Dependence of the minimum direct gap of MgTe (wurtzite) on pressure

At which pressure does the minimum direct gap of MgTe (wurtzite) equal 4.111 eV, within 0.030 eV? G0W0@LDA calculations in ABINIT 10.8.3 are used to answer this. The geometries were taken from earlier relaxations with PBE. Runs are available at 0, 1.5, 3 and 6 GPa and at no intermediate or further settings.

A first run at 0 GPa results in 3.409 eV.

With the first run at the edge of the range giving too low a value, the search could only move in one direction. 3 GPa was therefore used next and gave 3.799 eV.

From the last two runs, a linear estimate gives roughly 5.4 GPa. The next run is therefore at 6 GPa, the nearest possible setting, and gives 4.102 eV.

The result is within the tolerance, which ends the search. In total, three runs were needed.